The goal is a band gap of 2.894 eV, within 0.020 eV, for HfO2 (P4_2/nmc), and the setting we vary is the share of Hf replaced by Ti. All runs use rev-vdW-DF2+U in VASP. The geometries were taken from an earlier relaxation with PBEsol. The calculations can only be carried out at 0, 25, 50, 75 and 100 %, so the answer has to come from among these settings.

The search begins at 50 %, where the value is 3.534 eV.

That is above the target. To see which way the value moves, we also ran at 0 % and obtained 4.511 eV.

A linear estimate based on the last two runs suggests about 83 %, so the next run is at 75 %, which comes out at 2.883 eV.

The result is within the tolerance, which completes the search after three runs.

The runs discussed so far are summarised below, from first to last.

```
share replaced (%),band gap (eV)
50,3.534
0,4.511
75,2.883
```